Take SiC (R3m). Which strain along [0001] under uniaxial stress gives it a transverse strain of 0.141 %, to within 0.010 %? We'll find out by running Tersoff in LAMMPS 22 Jul 2025. The choices are -1.6, -0.8, +0.8 and +1.6 %. Those are the only settings we can run.

Start with -0.8 %. It comes out at 0.071 %. So far the value is too low. We know that a crystal that is stretched in one direction usually shrinks across it. So the next setting is -1.6 %. It gives 0.148 %.

That is inside the tolerance. We end the search after two runs. For exactly 0.141 %, interpolation between the runs gives about -1.527 %.